The biaxial strain in the (0001) plane at which the density of Ag2PbAsI (P3m1) reaches 7.862 g/cm³, within 0.010 g/cm³, was sought by calculations at the PBEsol level with VASP. Runs are available at -1.5, -0.75, 0, +0.75 and +1.5 % only.

A first calculation was made at 0 %, yielding 7.762 g/cm³. A value that is too low has been obtained up to this point. Since stretching a crystal usually lowers its density, the setting -0.75 % is selected next, and the result is 7.813 g/cm³. A straight line through the last two runs reaches the target at about -1.47 %. The nearest available setting, -1.5 %, was used next and gave 7.864 g/cm³. The target of 7.862 g/cm³ is thus met within the tolerance, and the search is ended after three runs.